Calculations with AM05 in VASP search 15 crystals that contain manganese for a Fermi velocity of 7.8 ×10⁵ m/s, within 0.2 ×10⁵ m/s. One candidate is calculated at a time.

The table lists the candidates with their known mean atomic mass.

```json
[
  {"candidate": "Ti3Mn (Cu3Au type)", "mean atomic mass (u)": 49.6},
  {"candidate": "MnPd (P4/mmm)", "mean atomic mass (u)": 80.7},
  {"candidate": "MnAu2 (I4/mmm)", "mean atomic mass (u)": 149.6},
  {"candidate": "Mn3Ge (Cu3Au type)", "mean atomic mass (u)": 59.4},
  {"candidate": "MnGaCo2 (Heusler)", "mean atomic mass (u)": 60.6},
  {"candidate": "Mn2ZnNi (P4/mmm)", "mean atomic mass (u)": 58.5},
  {"candidate": "MnN (wurtzite)", "mean atomic mass (u)": 34.5},
  {"candidate": "MnPtSb (half-Heusler)", "mean atomic mass (u)": 123.9},
  {"candidate": "MnCo2Ge (Heusler)", "mean atomic mass (u)": 61.4},
  {"candidate": "MnN (rock salt)", "mean atomic mass (u)": 34.5},
  {"candidate": "NbMnP2 (P-3m1)", "mean atomic mass (u)": 52.4},
  {"candidate": "MnPt3 (Cu3Au type)", "mean atomic mass (u)": 160.0},
  {"candidate": "MnCoNi2 (F-43m)", "mean atomic mass (u)": 57.8},
  {"candidate": "MnInNiSn (F-43m)", "mean atomic mass (u)": 86.8},
  {"candidate": "MnNi2Sb (Heusler)", "mean atomic mass (u)": 73.5}
]
```

For crystals that contain manganese, earlier results link a higher mean atomic mass with a higher Fermi velocity in most cases. The choice of the next candidate followed this rule.

The first calculation, for MnCoNi2, gives 1.4 ×10⁵ m/s. This falls short of the target. MnAu2 is chosen next, since its mean atomic mass of 149.6 u is higher. The result is 7.9 ×10⁵ m/s. The crystal meets the condition. The search took two runs.